Which biaxial strain in the (0001) plane puts the mean nearest-neighbour distance of ScInN2 (P3m1) at 2.090 Å, allowing 0.001 Å either way? Runs with LDA in SIESTA provide the answer. The calculations could be run only at -3, -2, -1 and 0 %.

At -2 %, the first calculation yields 2.085 Å. A known effect guides the next step: stretching a crystal usually moves its atoms apart. The value so far is too low. So the search moves to 0 %. That run gives 2.096 Å.

Drawing a straight line through the last two results points to about -1.1 %. The closest setting we can use is -1 %. It gives 2.090 Å. The value falls within the tolerance. With three runs, the search is complete.

Here are all the runs, in the order they were carried out.

```
strain (%)  mean nearest-neighbour distance (Å)
-2                                        2.085
0                                         2.096
-1                                        2.090
```